The aim was to identify which of 13 crystals of the WC type had a density of 8.8 g/cm³ within 0.5 g/cm³. Candidates were calculated one after the other with r2SCAN in VASP 6.6.1. The following table contains the mean atomic mass of all candidates, which was known in advance.

```json
[
  {"candidate": "AgPt", "mean atomic mass (u)": 151.5},
  {"candidate": "YNb", "mean atomic mass (u)": 90.9},
  {"candidate": "AlW", "mean atomic mass (u)": 105.4},
  {"candidate": "VS", "mean atomic mass (u)": 41.5},
  {"candidate": "InAg", "mean atomic mass (u)": 111.3},
  {"candidate": "TaN", "mean atomic mass (u)": 97.5},
  {"candidate": "CdPd", "mean atomic mass (u)": 109.4},
  {"candidate": "NbCo", "mean atomic mass (u)": 75.9},
  {"candidate": "TiO", "mean atomic mass (u)": 31.9},
  {"candidate": "AlP", "mean atomic mass (u)": 29.0},
  {"candidate": "CoP", "mean atomic mass (u)": 45.0},
  {"candidate": "SnS", "mean atomic mass (u)": 75.4},
  {"candidate": "BeAl", "mean atomic mass (u)": 18.0}
]
```

For crystals of the WC type, earlier results indicated that the density was mostly higher when the mean atomic mass was higher. The choice of candidates followed this trend.

The search started with SnS and obtained 5.2 g/cm³.

The result fell short of the target, so a candidate with a higher mean atomic mass was calculated next. For CdPd, with 109.4 u, the result was 10.5 g/cm³.

The last two results, joined by a straight line, pointed to a mean atomic mass of about 98.5 u. Among those left, TaN was closest at 97.5 u, and it gave 15.0 g/cm³.

The calculation for TaN departed from the rule of thumb and moved the result away from the target, showing that more than the mean atomic mass mattered. We continued the search. Since the value exceeded the target, the next candidate was chosen with a lower mean atomic mass. The calculation for NbCo (75.9 u) yielded 8.7 g/cm³.

The search among crystals ended here, as this candidate matched the target within the tolerance.